For InAlN2 (P3m1), the pressure is varied until the band gap comes to 1.017 eV within 0.005 eV, with each run calculated by PW91 in FLEUR MaX-R8.1. As input, the calculations used structures previously relaxed with PBE. For now, the runs are limited to the settings 0, 1.5, 3, 4.5 and 6 GPa.

At 0 GPa, the first result is 0.911 eV. Too low at the extreme setting means the remaining settings are all on one side. The next run uses 1.5 GPa and returns 0.939 eV. The linear estimate through the last two points is about 5.7 GPa. At 6 GPa, the nearest setting available, the result is 1.015 eV. With this result inside the tolerance, no further runs are needed.